I had 12 crystals of space group P3m1 that contain sulfur and wanted one with an elastic constant C13 of 9 GPa, give or take 1 GPa. Using PBE+D3(BJ) in the unnamed code, I calculated the elastic constant C13 for one candidate after another. Before choosing, it helps to look at the formation energy of the candidates, which earlier calculations have already supplied. The table below gathers them.

| candidate | formation energy (eV/atom) |
|---|---|
| ZrHf2Se5S | -1.3886 |
| MoSeS | -0.8383 |
| NbWTeS3 | -0.8087 |
| ScInSiS | -0.6264 |
| ReWTeS3 | -0.5289 |
| ZrTiSe2S2 | -1.3632 |
| TiSn3Se4S4 | -0.6251 |
| VSeS | -0.8403 |
| TiSeS | -1.2630 |
| Zr4Te3Se3S2 | -1.1148 |
| Ti4Te3Se3S2 | -0.9183 |
| ReMoSe2S2 | -0.5481 |

Earlier results for crystals of space group P3m1 that contain sulfur show that those with a higher formation energy mostly have a higher elastic constant C13, and I used this to guide my choice. First up is MoSeS, with an elastic constant C13 of 12 GPa. The result is above the target, so I picked Ti4Te3Se3S2, whose formation energy is lower at -0.9183 eV/atom. It gives 19 GPa. That step with Ti4Te3Se3S2 took me further from the target, which shows that the formation energy is not everything. The search goes on. Since the value is too high, I chose ZrHf2Se5S, with a formation energy of -1.3886 eV/atom, which is lower. The result is 9 GPa. That value is what I was looking for, so the search ends with this crystal.